Target for TiCoCuO4 (Imma): a volume per atom of 9.819 Å³, within 0.005 Å³. I vary the biaxial strain in the (001) plane and calculate each setting with PBEsol in VASP. I can only run the calculations at -1.5, -1, -0.5 and 0 %.

At 0 % the first run gives 9.851 Å³. Stretching a crystal usually gives it more volume. With the current value too high, that points me to -0.5 %, and the run there gives 9.817 Å³. That is inside the tolerance, and I need no further runs. For exactly 9.819 Å³, interpolation between the runs gives a setting of about -0.471 %.